### Selecting among crystals that contain tungsten by formation energy

The aim is to identify one of 10 crystals that contain tungsten with a formation energy of -0.5085 eV/atom, accurate to 0.0900 eV/atom, and LDA calculations in Quantum ESPRESSO are carried out candidate by candidate.

Listed below is the known mean atomic mass of each candidate crystal.

| candidate | mean atomic mass (u) |
|---|---|
| W2MoO9 (P4/mmm) | 50.64 |
| Nb2WMo (P2/m) | 116.40 |
| WMo2Si6 (C222) | 60.47 |
| TiZn6W (P4/mmm) | 78.00 |
| WMoN2 (Cm) | 76.95 |
| TiWO5 (Amm2) | 44.53 |
| Zr2HfTaNb4W4 (Pmm2) | 137.41 |
| WBC (P-6m2) | 68.89 |
| TiRu2WN2 (P4mm) | 76.98 |
| IrW (P4/nmm) | 188.03 |

Earlier results for crystals that contain tungsten point to a common trend: where the mean atomic mass is higher, the formation energy is mostly higher as well. This relation guided the choice of candidates. W2MoO9 is taken as the first candidate and yields -2.3838 eV/atom. The value lies below the target, which points to a candidate whose mean atomic mass is higher. For Zr2HfTaNb4W4, with 137.41 u, the result is -0.0164 eV/atom. A straight line through the last two results puts the target at a mean atomic mass of about 119.37 u. Of the remaining candidates, Nb2WMo comes nearest with 116.40 u, and it gives -0.0771 eV/atom. Because the last value is too high, TiZn6W is chosen next for its lower mean atomic mass of 78.00 u, yielding -0.0982 eV/atom. The value lies above the target, which points to a candidate whose mean atomic mass is lower. For WMo2Si6, with 60.47 u, the result is -0.4997 eV/atom. As this result meets the target within the tolerance, this crystal is the one being looked for, and the search was complete after five runs.